For W2Mo2Se7S (P3m1), the biaxial strain in the (0001) plane that gives an effective hole mass of 1.17 mₑ within 0.01 mₑ is determined with PBE+D3(BJ), using VASP 6.6.1. Runs are possible only at the following settings: -1.5, -1, -0.5 and 0 %.

The initial calculation is performed at 0 % and yields 0.99 mₑ.

-0.5 % was chosen next and gave 1.04 mₑ. It was selected because the first run, made at an extreme setting, gave a value that was too low, which leaves only the settings on one side.

From a straight line through the two most recent results, the target is expected near -1.80 %. At -1.5 %, the closest available setting, 1.17 mₑ is obtained.

The result is close enough to 1.17 mₑ, so the search is ended. In total, three runs were made.

A complete list of the runs, in the order in which they were carried out, is given below.

| strain (%) | hole mass (mₑ) |
|---|---|
| 0 | 0.99 |
| -0.5 | 1.04 |
| -1.5 | 1.17 |